We search 11 crystals that contain aluminium for a density of 3.296 g/cm³, within 0.200 g/cm³. The calculations use PBEsol in the unnamed plane-wave code. One candidate is done at a time. The mean atomic mass of each candidate is already known:

```
candidate,mean atomic mass (u)
AlBO3 (R-3c),17
Al3Ni5 (Cmmm),47
Al3Au (P4/mmm),69
TaAl3 (I4/mmm),65
Sc3Al (P6_3/mmc),40
AlFe3 (Fm-3m),49
Nb3Al (Pm-3n),76
ScAl2N3 (Cmc2_1),23
Al3Cu2 (P-3m1),42
AlPt (P2_13),111
LaAl2Ru2Si (P4/mmm),71
```

Earlier results for crystals that contain aluminium show a trend. Those with a higher mean atomic mass mostly have a higher density. This guides the choice. For Al3Ni5, the first candidate, the calculation gives 6.872 g/cm³. Since the result is too high, the next candidate has a lower mean atomic mass. This is ScAl2N3, with 23 u. Its result: 3.399 g/cm³. The result is within the tolerance. The search ends with this crystal.